## Exercise: the thickness of a film with (100) faces that gives FeNi (C2/m) a chosen density of states near the Fermi level

Find the thickness of a film with (100) faces at which FeNi (C2/m) has a density of states near the Fermi level of 1.17 states/eV per atom, within 0.01 states/eV per atom. The runs use PBE in the unnamed code. The available settings are limited to 4.1, 8.3, 12.4 and 16.5 Å.

The first run, at 8.3 Å, gives 1.03 states/eV per atom. One run below the target fixes no direction, so a second is made at 12.4 Å, giving 1.02 states/eV per atom. The last step led away from the target. At 4.1 Å, the other side, the result is 1.17 states/eV per atom. The result meets the target 1.17 states/eV per atom within the tolerance, so no further run is needed.